At which pressure does the density of GeO2 (P6_222) come to 3.631 g/cm³, within 0.030 g/cm³? PBEsol calculations in GPAW 26.7.0 were used to find out. The available runs covered 0, 4, 8 and 12 GPa, and nothing in between or beyond.

The search started at 0 GPa, which gave 3.463 g/cm³.
Because pressure raises the density, and because the value so far was too low, the search continued with 8 GPa. This run gave 3.806 g/cm³.
A linear estimate from the last two results put the target at about 3.9 GPa. The run was made at 4 GPa, the closest setting, and gave 3.622 g/cm³.
The tolerance was met, and the search ended here.